## What biaxial strain in the (0001) plane gives Al4InAs2P3 (R3m) the density we are after

Our target is a density of 3.329 g/cm³ for Al4InAs2P3 (R3m), within 0.006 g/cm³, and the setting to vary is the biaxial strain in the (0001) plane. Each run is a PET-OMat-S calculation in UPET. Any answer has to come from a short list, since runs are available at 0, +0.8, +1.6 and +2.4 % and nowhere in between.

The first run, at 0 %, gives 3.367 g/cm³. So far the value is too high. Since stretching a crystal usually lowers its density, the next setting to try is +1.6 %, which gives 3.288 g/cm³. The linear estimate from the two latest runs is about +0.77 %. Running at +0.8 %, the nearest possible setting, gives 3.327 g/cm³. That lies within the tolerance, and no further runs are needed.